The question is which of 11 crystals of space group Cm has a minimum direct gap equal to 0.885 eV to within 0.100 eV. Candidates are calculated one after another with PBE, using VASP. Earlier calculations give the following values of volume per atom for the candidates.

| candidate | volume per atom (Å³) |
|---|---|
| YAlGa4N6 | 12.498 |
| Pt2Sn2SeS7 | 23.369 |
| In4BP5 | 22.876 |
| AlIn3As2P2 | 26.313 |
| Al4GaBN6 | 10.027 |
| YGaIn2N4 | 15.524 |
| ScAl4GaN6 | 11.438 |
| Lu2HfSiO7 | 14.441 |
| Al4B3P7 | 16.530 |
| AlInBN3 | 10.926 |
| Sc3AlInN5 | 11.262 |

Selection rule, valid for crystals of space group Cm: a larger volume per atom mostly indicates a smaller minimum direct gap, according to earlier results. The first candidate is ScAl4GaN6. Its minimum direct gap is 3.411 eV. Since the value exceeds the target, the search moves to a larger volume per atom. In4BP5, at 22.876 Å³, gives 0.539 eV. The value is too low. Al4B3P7, with its smaller volume per atom of 16.530 Å³, is calculated next and yields 0.916 eV. The value lies within the tolerance around the target of 0.885 eV, so this crystal is the one sought.